Which of 14 crystals that contain germanium has a volume per atom of 12.9 Å³, within 0.5 Å³? To answer this, the volume per atom is calculated for one candidate at a time with SCAN in GPAW 26.7.0.

Known values of the mean atomic mass for all candidates appear in the table below.

| candidate | structure | mean atomic mass (u) |
|---|---|---|
| Si3Ge4Pb | P3m1 | 72.75 |
| SiGe | NiAs type | 50.36 |
| SiGe | Imm2 | 50.36 |
| SiGe | zinc blende | 50.36 |
| Si4GeC3 | P6_3mc | 27.63 |
| Si3Ge | P-4m2 | 39.22 |
| NbRuGe | P-6m2 | 88.87 |
| Au2GeS3 | Cc | 93.79 |
| Si5Ge4SnC2 | Cm | 47.81 |
| GeO2 | P4_2/mnm | 34.88 |
| GeC | zinc blende | 42.32 |
| GeO2 | P4_12_12 | 34.88 |
| SiGeO4 | Cmmm | 27.45 |
| Be2SiGeAs2P2 | P1 | 41.32 |

For crystals that contain germanium, earlier results indicate that the volume per atom is mostly larger where the mean atomic mass is higher. This trend guides the choice. The first candidate is Au2GeS3, with a calculated volume per atom of 22.6 Å³. This is too high, so a crystal with a lower mean atomic mass comes next: SiGe (NiAs type), whose mean atomic mass is 50.36 u. It gives 17.7 Å³. Since the result exceeds the target, the next candidate is Si4GeC3, with a lower mean atomic mass of 27.63 u. Its result is 12.6 Å³. This crystal is therefore the one sought, and the search ends.